The strain along [100] under uniaxial stress at which Zn4Si2GeSnN8 (P1) attains a minimum direct gap of 2.08 eV, within 0.01 eV, is sought through calculations with LDA in SIESTA. Structural relaxation preceded the calculations and was done with PBE. Results are available solely for -3, -2, -1 and 0 %.

A first calculation at -2 % yields 2.14 eV.

The result exceeds the target, and a single run fixes no direction, so a trial at -1 % is made, giving 2.08 eV.

The result matches the target of 2.08 eV within the tolerance, so the search ends after two runs.